This search goes through 12 films with (111) faces that contain gold to find one with a work function of 4.81 eV, within 0.04 eV. Candidates are calculated one by one with PBE, using GPAW 26.7.0. Each candidate's mean nearest-neighbour distance is known from earlier calculations. The values are:

| candidate | crystal structure | film | mean nearest-neighbour distance (Å) |
|---|---|---|---|
| AgAuBi(111) | – | 8 Å, Ag at the surface | 2.92 |
| CdAu3(111) | Cu3Au type | 9.7 Å | 2.96 |
| Ag3Au(111) | – | 7 Å, Ag at the surface | 2.92 |
| Au(111) | – | 7 Å, Au at the surface | 2.90 |
| AuBiSb(111) | – | 8 Å, Sb at the surface | 3.01 |
| CuAu(111) | – | 8 Å, Au at the surface | 2.55 |
| Cu3Au(111) | Cu3Au type | 8.7 Å | 2.63 |
| Cd2AgAu(111) | – | 7 Å, Cd at the surface | 2.93 |
| AuSnBi(111) | – | 8 Å, Sn at the surface | 3.03 |
| Ta4Au(111) | – | 10 Å, Au at the surface | 2.75 |
| AuBi2(111) | – | 8 Å, Bi at the surface | 3.04 |
| AuMo6(111) | – | 13 Å, Au at the surface | 2.67 |

Earlier results for films with (111) faces that contain gold show that those with a larger mean nearest-neighbour distance mostly have a smaller work function. This rule guides the choice of the next candidate.

Candidate 1 is AuBi2(111), with a calculated work function of 4.01 eV. To raise the result, we choose a smaller mean nearest-neighbour distance. The candidate AuMo6(111) (2.67 Å) gives 4.71 eV. Linear estimate from the last two results: mean nearest-neighbour distance about 2.62 Å. The nearest remaining candidate, Cu3Au(111) at 2.63 Å, gives 4.82 eV. This result is within the tolerance, so this is the crystal being sought.